PbTiO3 (P4mm): finding the pressure that gives a chosen Young's modulus

I looked for the pressure at which the Young's modulus of PbTiO3 (P4mm) hits 148 GPa (tolerance 10 GPa), using PET-OMAD-S in UPET. Runs are only available at 0, 5, 10 and 20 GPa.

First run at 5 GPa, result 176 GPa. Too high. With one point the direction is unclear, so a second run at 10 GPa gives 207 GPa.

Drawing a straight line through the last two results gives about 0.5 GPa. At 0 GPa, the closest setting, the result is 108 GPa. There is no setting that hits 148 GPa. It falls between the results of the adjacent settings 0 GPa and 5 GPa, both outside the tolerance. Closest: 5 GPa, with 176 GPa. By linear interpolation the target corresponds to about 2.9 GPa.